## Screening crystals of space group P4/mmm by density

Using r2SCAN in VASP 6.6.1, we searched among 11 crystals of space group P4/mmm for one whose density is 14.0 g/cm³, allowing a deviation of 0.4 g/cm³, and calculated the candidates one by one.

We started from the known mean atomic mass of all candidates, given in the table below.

| candidate | mean atomic mass (u) |
|---|---|
| NiGe | 66 |
| MnPt | 125 |
| FePt | 125 |
| FeSi2 | 37 |
| Pb3Cl | 164 |
| CeCr2B2C | 46 |
| NaH | 12 |
| AlRu | 64 |
| Zn2SeS | 60 |
| GaAlN2 | 31 |
| TiPd | 77 |

Within crystals of space group P4/mmm, earlier results show the mean atomic mass and the density rising together for the most part, with a higher mean atomic mass mostly meaning a higher density, and this informed the order of the search.

We began with GaAlN2 and obtained a density of 5.8 g/cm³.

This is too low, so we turned next to a crystal with a higher mean atomic mass, namely MnPt, whose mean atomic mass is 125 u. It gave 13.8 g/cm³.

This is the crystal that was sought, so the search ended here after two runs.